We want the biaxial strain in the (111) plane at which ZnO (zinc blende) has a minimum direct gap of 1.150 eV, give or take 0.006 eV, and find it with rSCAN in GPAW. For the structures, we used geometries relaxed with PBEsol. The set of possible runs is fixed: 0, +1, +2 and +3 %.

The search begins with a run at +1 %, giving 1.109 eV. Too low, then, and with one run there is no telling which direction helps. A run at 0 % follows and yields 1.148 eV. That is within the tolerance, and the search is complete.